The task is to find the share of N replaced by O at which Si3N4 (I-43d) has a lattice parameter a of 6.4804 Å, within 0.0030 Å, using PBEsol in VASP. Calculations are available only at 0, 3.12, 6.25 and 12.5 %.

The search starts at 3.12 %, which gives 6.4640 Å. The result lies below the target, and one run cannot tell which way to move. Trying 12.5 % gives 6.4909 Å. The last two runs, joined by a straight line, point to about 8.8 %. At 6.25 %, the nearest available setting, the value is 6.4740 Å. The neighbouring settings 6.25 % and 12.5 % bracket the target of 6.4804 Å, but neither result lies within the tolerance. The closest is 6.25 %, with 6.4740 Å. A straight line between the two results reaches the target at about 8.6 %.